Calculations with PET-OMat-S in UPET were used to find the pressure at which AlCu2Au (Heusler) attains a density of 10.465 g/cm³, within 0.040 g/cm³. The settings available for the runs are limited to 0, 2.5, 5 and 7.5 GPa.

The calculation at 0 GPa, the first of the series, gave 10.352 g/cm³.
Because pressure raises the density, a value that is too low indicates on which side the next setting should lie. Accordingly, 5 GPa was tried, with a result of 10.717 g/cm³.
By a linear estimate, the target is reached at about 1.5 GPa. The run at the nearest setting, 2.5 GPa, yielded 10.540 g/cm³.
Between 0 GPa and 2.5 GPa, two neighbouring settings, the target of 10.465 g/cm³ is passed, but neither result lies within the tolerance. The nearer one belongs to 2.5 GPa and amounts to 10.540 g/cm³. On a straight line between the two, the target would be reached at about 1.5 GPa.

The runs described above are listed in the following table in the order in which they were performed.

| pressure (GPa) | density (g/cm³) |
|---|---|
| 0 | 10.352 |
| 5 | 10.717 |
| 2.5 | 10.540 |